# Searching among point defects in crystals that contain arsenic for a crystal with a chosen change in volume per atom

Calculations at the PET-MAD-S 1.6 level in UPET 0.3.1 are used here to find, one by one, which of 10 point defects in crystals that contain arsenic has a change in volume per atom of 0.40 %, within 0.08 %.

Earlier calculations already provide distance to the site's neighbours for all candidates, summarised in this table.

```
candidate,crystal structure,defect,mean distance to neighbours (Å)
Al7GaSb4As4,Cm,7.14% Cd,2.679
Al3Ga3SbAs3P2,P31m,"Sn-doped, cell of 36 atoms",2.606
Cu3AsSe4,I-42m,"P-doped, cell of 32 atoms",2.245
Ga2AsP,R3m,"Si-doped, cell of 32 atoms",2.356
GaAs,NiAs type,"Si-doped, cell of 36 atoms",2.596
Al2Ga4SbAs5,Pm,"Ge-doped, cell of 48 atoms",2.405
Ga8Sb3As2P3,Pm,"Se-doped, cell of 32 atoms",2.620
GaInAs2,Cm,12.5% Ge,2.480
ZnSiAs2,R3m,"Ga-doped, cell of 28 atoms",2.435
Al3AsP2,P3m1,"Se-doped, cell of 48 atoms",2.536
```

Earlier results for point defects in crystals that contain arsenic show that those with a larger distance to the site's neighbours mostly have a larger change in volume per atom. This guides the choice among the candidates. The first candidate is Al7GaSb4As4 with 7.14% Cd, with a change in volume per atom of 0.88 %. Too high. Next is Sn-doped Al3Ga3SbAs3P2, whose distance to the site's neighbours of 2.606 Å is smaller, with a result of 1.35 %. Against the rule of thumb, Sn-doped Al3Ga3SbAs3P2 lands further from the target, which shows that distance to the site's neighbours alone does not decide. The search continues. Since the result is too high, Ga-doped ZnSiAs2 is chosen next for its smaller distance to the site's neighbours of 2.435 Å, and it gives 0.42 %. This crystal is the one that was looked for, and the search ends here.